This experiment searches 10 crystals that contain gallium for a band gap of 0.788 eV, with a tolerance of 0.040 eV. The band gap of each candidate is obtained separately with revTPSS in VASP. Before these calculations, all structures were relaxed with PBEsol. Below is the known mean atomic mass of every candidate.

\begin{tabular}{lr}
\hline
candidate & mean atomic mass (u) \\
\hline
YScGaN3 (I4mm) & 40.93 \\
LiGaSe2 (P-3m1) & 58.65 \\
GaFe2Co (Heusler) & 60.09 \\
AlGa2SbN4 (P-42m) & 43.03 \\
Al2GaP3 (P3m1) & 36.10 \\
Ga2BP3 (P3m1) & 40.53 \\
Ga2Tl2Bi3Sb (Pm) & 162.11 \\
GaAlSb2 (R3m) & 85.06 \\
ScGaCu2O4 (P-3m1) & 38.22 \\
ZrGa (Pnma) & 80.47 \\
\hline
\end{tabular}

The choice is guided by earlier results for crystals that contain gallium: in most of them, a higher mean atomic mass is accompanied by a smaller band gap.

The calculation of AlGa2SbN4, as first candidate, yields 0.000 eV. Since the value lies below the target, Al2GaP3 is chosen for its lower mean atomic mass of 36.10 u. Its result is 1.515 eV. Since the value lies above the target, YScGaN3 is chosen for its higher mean atomic mass of 40.93 u. Its result is 0.675 eV. Below target. Next: ScGaCu2O4, lower mean atomic mass (38.22 u). Result: 1.045 eV. The result exceeds the target. The next candidate therefore has a higher mean atomic mass: Ga2BP3 (40.53 u), which gives 0.813 eV. This crystal is therefore the one sought, and no further candidates are examined.